In2B4P3N3 (Amm2), mean nearest-neighbour distance. Want 1.696 Å, within 0.001 Å. Will scan pressure. PBE+D3(BJ) calculations in VASP. Settings are limited to 0, 2, 4, 6 and 8 GPa. Other values cannot be run.

At 0 GPa the value is 1.698 Å. The result is too high. From physics, pressure usually brings the atoms closer together. So the search goes to 2 GPa. It gives 1.692 Å. There is no setting that works. 0 GPa gives a result on one side of 1.696 Å, 2 GPa on the other. Both are outside the tolerance. We keep 0 GPa, with 1.698 Å, as the closest. Between the two, a straight line reaches the target at about 0.7 GPa.